# Crystals of space group R3m: picking one by its band gap

We have 13 crystals of space group R3m and want one whose band gap is 0.86 eV, give or take 0.10 eV. We calculate the band gap for one candidate after another with HSE06 in the unnamed code. We don't relax the structures in these runs. That step uses LDA, a different method, and happens first. We start with what we have, the mean atomic mass of every candidate:

```
candidate	mean atomic mass (u)
BaTiO3	46.64
ScInCdO4	48.03
ZnNiTe2	94.82
AlInCdO4	45.46
GaAlSb2	85.06
AlGa4In3Sb8	101.53
AlGa4In3As8	78.11
GaIn3SbP3	78.61
GaInSb2	107.02
YInCdO4	54.30
Zn2AsBr	71.40
Al2InBP4	37.94
Al2InBAs4	59.91
```

Earlier results for crystals of space group R3m show that those with a higher mean atomic mass mostly have a smaller band gap. We use that to pick which candidate to try.

We start with AlInCdO4, and its band gap comes out at 2.66 eV.

That is too high, so we pick a crystal with a higher mean atomic mass: GaIn3SbP3, at 78.61 u, which gives 0.86 eV.

That is the one we want, so we stop the search after two runs.